I tried to determine the pressure at which AlGa2InSb4 (Pmm2) reaches a band gap of 0.880 eV, allowing a deviation of 0.020 eV. All runs were done with r2SCAN in VASP 6.6.1. I could only run the calculations at 0, 2, 4 and 6 GPa.

My first run, at 0 GPa, gave 0.527 eV. I began with the extreme setting, but the value it gave was too low. All remaining settings lay on one side of it. With 4 GPa I obtained 0.875 eV. The run at 4 GPa gave 0.875 eV, which is close enough to 0.880 eV. In total I needed two runs.